### Screening platinum-doped crystals for a chosen change in volume per atom

We seek a crystal among 12 platinum-doped crystals with a change in volume per atom of 3.798 %, within 0.100 %. The change in volume per atom is computed for one candidate at a time. The calculations use PBE in VASP.

The distance to the site's neighbours of every candidate is known from earlier calculations. It is shown below.

\begin{tabular}{lrrr}
\hline
candidate & crystal structure & defect & mean distance to neighbours (Å) \\
\hline
ZnPd & P4/mmm & Pt-doped, cell of 32 atoms & 2.752 \\
Ta2Al5Ag & P4/mmm & Pt-doped, cell of 32 atoms & 2.962 \\
LaAl3Au & I4mm & Pt-doped, cell of 25 atoms & 2.492 \\
LaNi2 & cubic Laves & Pt-doped, cell of 24 atoms & 2.668 \\
SrCo2As2 & I4/mmm & Pt-doped, cell of 25 atoms & 2.503 \\
MgAg & P4/mmm & Pt-doped, +1.5\% biaxial strain in the (001) plane, cell of 32 atoms & 3.041 \\
MgRuSn4 & I4/mcm & Pt-doped, cell of 24 atoms & 2.927 \\
K2LiAlH6 & R-3m & Pt-doped, cell of 40 atoms & 1.782 \\
CoSi & CsCl type & Pt-doped, cell of 32 atoms & 2.531 \\
AlNi & CsCl type & Pt-doped, cell of 32 atoms & 2.583 \\
NiPdSi & P-62m & Pt-doped, cell of 27 atoms & 2.416 \\
PdPb2 & I4/mcm & Pt-doped, cell of 24 atoms & 3.004 \\
\hline
\end{tabular}

Earlier results for platinum-doped crystals show a pattern. Those with a larger distance to the site's neighbours mostly have a smaller change in volume per atom. This guides the choice.

We start with Pt-doped Ta2Al5Ag. The result is -0.344 %. The value is too low. We choose Pt-doped K2LiAlH6, whose distance to the site's neighbours is smaller, at 1.782 Å. It returns 3.728 %. This crystal meets the target of 3.798 %. The search stops here.